The aim is to find the pressure at which Sb2Te3 (R-3m) has a lattice parameter a of 4.1248 Å to within 0.0070 Å, using PBE+D3(BJ) in the unnamed plane-wave code. We can carry out calculations at 0, 1.5, 3, 4.5 and 6 GPa, and at no other settings.

A first calculation at 0 GPa yields 4.2752 Å. Pressure usually shortens the lattice parameters, as is well established. With the value too high, the search moves to 1.5 GPa and obtains 4.2343 Å. From the last two runs, a linear estimate gives roughly 5.5 GPa. The run at 6 GPa, the closest available, yields 4.1279 Å. That falls within the tolerance, which ends the search after three runs.

Every run mentioned above appears in the table that follows, listed in order of calculation.

```
pressure (GPa),a (Å)
0,4.2752
1.5,4.2343
6,4.1279
```